The band gap of PtSnSe2S2 (single layer) is to be brought to 0.98 eV, within 0.01 eV, by choosing the biaxial strain in its plane. Calculations use PBE in VASP. Only the settings -1.2, 0, +1.2 and +2.4 % are available for calculation.

The first run, at +2.4 %, gives 1.04 eV.

At the starting setting, which lies at one end of the range, the value came out too high. All remaining candidates lie on one side of this setting. Of these, +1.2 % was run next. Its result is 0.98 eV.

The target is met within the tolerance. The search ends with this run.